Among 11 crystals that contain potassium, one is sought whose band gap equals 2.1 eV to within 0.2 eV. Candidates are calculated one by one with WC in GPAW.

Earlier calculations give the volume per atom for every candidate. The values are as follows.

```
candidate  structure  volume per atom (Å³)
KZnBi         P4/nmm                 30.04
Rb2KBiF6       Fm-3m                 21.46
KNaTe           Pnma                 33.25
KCdSb         P4/nmm                 31.16
K3BrO          Pm-3m                 27.70
K2MoCl6        Fm-3m                 26.00
KLaSn2O6      P4/mmm                 13.33
KMgSb         P4/nmm                 31.18
KLuS2           R-3m                 23.98
K3NaSe2O6        P-3                 17.19
KPTeH2O3          Cm                 16.47
```

Earlier results for crystals that contain potassium show that those with a larger volume per atom mostly have a smaller band gap. This guides the choice.

The search starts with KMgSb, which gives 1.3 eV.

This is too low, so a crystal with a smaller volume per atom is next: K3BrO, with 27.70 Å³. It gives 1.0 eV.

The value for K3BrO went against the rule of thumb, away from the target. This shows that the volume per atom does not account for everything. The search carries on. To raise the value, a candidate with a smaller volume per atom is taken: KLuS2, at 23.98 Å³. The result is 2.1 eV.

This crystal fulfils the condition. The search ends after three runs.